## The density of AlAs (wurtzite) as a function of biaxial strain in the (10-10) plane

The question is which biaxial strain in the (10-10) plane gives AlAs (wurtzite) a density of 3.714 g/cm³, within 0.006 g/cm³. Runs at several settings with SevenNet-l3i5+D3(BJ) in SevenNet answer it. For reference, the available settings are -3, -2, -1 and 0 %, and no others.

We begin at −3 %, which gives 3.844 g/cm³. The value so far is too high. Since stretching a crystal usually lowers its density, the next run moves to −1 %, which gives 3.759 g/cm³.

A linear estimate from the last two runs puts the target near +0.1 %. The closest setting that can be used is 0 %, and it gives 3.717 g/cm³. This lies within the tolerance, so the search ends after three runs.